The question is which of 16 crystals that contain gold reaches a quasiparticle mass enhancement of 1.191, within 0.020. Each candidate is calculated in turn, with PBEsol+DMFT in w2dynamics 1.1.5 on the bands of Quantum ESPRESSO 7.5. Before these calculations, the structures had been relaxed with r2SCAN. The DMFT results are for the paramagnetic state at 600 K. Known values of maximum instantaneous d-shell moment from earlier calculations are given in the table for each candidate.

| candidate | max. instantaneous moment of a d shell (μB) |
|---|---|
| InNiAu2 (P4/mmm) | 0.98 |
| NiAu5Sn6 (R-3) | 0.94 |
| TiAu (CsCl type) | 1.75 |
| In2NiAgAu (P3m1) | 0.98 |
| Au3Rh (Cu3Au type) | 1.20 |
| Au3Pd (I4/mmm) | 0.62 |
| InAu4Pd7 (P-43m) | 0.66 |
| InNiAu2 (I-4m2) | 0.98 |
| In7Au4Pd (P-43m) | 0.64 |
| NiAuSn (I4/mmm) | 0.97 |
| AuPd3 (I4/mmm) | 0.70 |
| NbAu3 (P4/mmm) | 1.77 |
| CoAuSn (I4/mmm) | 1.48 |
| NiAuSnSb (P3m1) | 0.95 |
| InAu2Pd (I-4m2) | 0.65 |
| CoAuSn4 (P4/mmm) | 1.36 |

Earlier results for crystals that contain gold show a trend. Those with a larger maximum instantaneous d-shell moment mostly have a larger quasiparticle mass enhancement. This guides the choice of candidates. The first candidate, InNiAu2 (I-4m2), gives 1.550. Too high. So the next candidate has a smaller maximum instantaneous d-shell moment. This is Au3Pd, at 0.62 μB. Result: 1.013. A straight line through the last two results puts the target at a maximum instantaneous d-shell moment of about 0.74 μB. Of the candidates left, AuPd3 comes nearest with 0.70 μB, and it gives 1.204. The result is within the tolerance. This crystal is the answer. The search took three runs.